**Finding the strain along [1-100] under uniaxial stress that gives Ge3N4 (P31c) its wanted minimum direct gap**

This search asks at which strain along [1-100] under uniaxial stress Ge3N4 (P31c) reaches a minimum direct gap of 2.452 eV, within 0.007 eV. GPAW 26.7.0 with PBEsol supplies the values. Only the settings -2.25, -1.5, -0.75 and 0 % are available for a run, and the search stays within them.

We start at 0 % and obtain 2.319 eV. The search starts at the end of the available range, but the value there is too low. As a result, every remaining candidate lies on one side, and -0.75 % comes next. It yields 2.372 eV.

The last step goes the right way but not far enough, so we move on to -2.25 %. It gives 2.455 eV. That is close enough to the target of 2.452 eV, and the search ends here. Between the runs, the value would equal 2.452 eV exactly at about -2.196 %.